**Finding the biaxial strain in its plane that gives WS2 (single layer) a chosen minimum direct gap**

The biaxial strain in its plane is varied until the minimum direct gap of WS2 (single layer) comes to 1.90 eV, within 0.02 eV. The runs use GFN1-xTB in tblite. The search is limited to the settings 0, +0.75, +1.5 and +3 %, since runs are possible there and nowhere else.

At 0 %, the first value is 2.16 eV.

The result of the first run, taken at an end of the available settings, is too high. This leaves the settings on one side only. With +1.5 %, the calculation gives 1.91 eV. With 1.91 eV at +1.5 %, the target of 1.90 eV is met. In total, two runs were made.